The question was at which pressure the lattice parameter a of GaCuAg5Sn (Pmm2) would reach 4.639 Å, within 0.005 Å, and we answered it with revPBE calculations in SIESTA. Only the settings 0, 2.5, 5 and 7.5 GPa are admissible for the calculations.

We opened with a run at 0 GPa. It returned 4.749 Å. At this point the value was too high. We knew that pressure usually shortens the lattice parameters, so we moved to 5 GPa, which gave 4.673 Å.

A straight line through the last two runs reached the target at about 7.2 GPa. The nearest setting available was 7.5 GPa, and it gave 4.639 Å. So we had hit the target within the tolerance and stopped.